We want the band gap of Sn3SeS5 (P3m1) to be 0.634 eV, within 0.008 eV. The question is which pressure gives this. Calculations with LDA in CP2K answer it. A calculation is possible at 0, 0.5, 1 and 1.5 GPa, but at no other setting.

At 0 GPa, the first calculation gives 0.747 eV.
Step 2. The value from the first run is too high. That run used an end setting, so all remaining settings lie on one side of it. We take 0.5 GPa next. The result is 0.686 eV.
A linear estimate from the last two runs gives about 0.93 GPa. The nearest available setting is 1 GPa. There we get 0.631 eV.
This is within the tolerance, so the search ends.